## Finding the pressure at which Ru2SiGe (P2_1) reaches a target lattice parameter a

The aim is the pressure at which Ru2SiGe (P2_1) has a lattice parameter a of 4.744 Å, to within 0.002 Å. Calculations use PBEsol in VASP 6.6.1. The available settings are 0, 1.5, 3 and 4.5 GPa. No other setting can be run.

At 0 GPa, the first calculation gives 4.755 Å. It is known that pressure usually shortens the lattice parameters. Because the current value is too high, the next run used 3 GPa and obtained 4.734 Å. The last two runs, joined by a straight line, point to about 1.6 GPa. At 1.5 GPa, the nearest available setting, the result is 4.745 Å. Since the result is within the tolerance, the search ends.